**Searching crystals of four elements for one with a wanted mean nearest-neighbour distance**

To find, among 12 crystals of four elements, the one with a mean nearest-neighbour distance of 1.990 Å, within 0.020 Å, I calculated the candidates one by one using PBE in Quantum ESPRESSO 7.5.

The mean atomic mass, which did not need calculating, is given for each candidate in the table below.

```
candidate          mean atomic mass (u)
RbKIBr (P4/mmm)                      83
Pd16SbPI2 (I-4)                     105
TaV2MoO6 (R3)                        47
Ti4Al2CN (P-3m1)                     34
MgZn2CdO4 (Cm)                       41
AlGa4In3O12 (R3)                     42
ScBBi2O6 (R3)                        57
Ga2InAsN2 (I-4m2)                    60
La2YScO6 (Pm)                        51
TaNbWC3 (I4mm)                       82
Hf2AgSbO6 (R3)                       68
CoNiPt2Si4 (Pm)                      78
```

The choice was guided by earlier results for crystals of four elements, where those with a higher mean atomic mass mostly also have a larger mean nearest-neighbour distance.

The search began with Ga2InAsN2, at 2.149 Å.

Being too high, the result pointed to a crystal with a lower mean atomic mass. That was La2YScO6, at 51 u, with a result of 2.154 Å.

The rule of thumb failed for La2YScO6, whose result lay further from the target, so the mean atomic mass alone does not settle it. The search continued from that point. Being too high, the result pointed to a crystal with a lower mean atomic mass. That was AlGa4In3O12, at 42 u, with a result of 1.977 Å.

That matches 1.990 Å, so this crystal is the one the search was after.